### Searching crystals that contain sulfur for a target minimum direct gap

We now ask which of 9 crystals that contain sulfur has a minimum direct gap of 2.1 eV, within 0.1 eV, calculating the minimum direct gap for one candidate at a time with PBE+D4 in CP2K.

The mean atomic mass of each candidate is known beforehand and is listed below.

<table>
<tr><th>candidate</th><th>mean atomic mass (u)</th></tr>
<tr><td>CdS (zinc blende)</td><td>72</td></tr>
<tr><td>Cu2BiSbS4 (P2_1/m)</td><td>73</td></tr>
<tr><td>ZnCdSeS (Pmm2)</td><td>72</td></tr>
<tr><td>MgZn2S3 (I-4m2)</td><td>42</td></tr>
<tr><td>ZnS (R3m)</td><td>49</td></tr>
<tr><td>GaInSeS (P3m1)</td><td>74</td></tr>
<tr><td>As2Te2S (R3m)</td><td>87</td></tr>
<tr><td>In4TeSeS2 (R3m)</td><td>91</td></tr>
<tr><td>Sb4TeSeS2I4 (Pm)</td><td>105</td></tr>
</table>

For crystals that contain sulfur, earlier results suggest that the mean atomic mass and the minimum direct gap tend to move in opposite directions: a higher mean atomic mass mostly comes with a smaller minimum direct gap. This helps us choose among the candidates.

For the first candidate, CdS, the minimum direct gap comes to 1.1 eV.

To raise the result, a candidate with a lower mean atomic mass is selected: MgZn2S3 (42 u), giving 2.4 eV.

By a linear estimate from the last two results, the target should lie at a mean atomic mass of about 49 u. The candidate left that comes nearest is ZnS, with 49 u, and its result is 2.1 eV.

The result lies close enough to the target of 2.1 eV, and this crystal is therefore the one sought.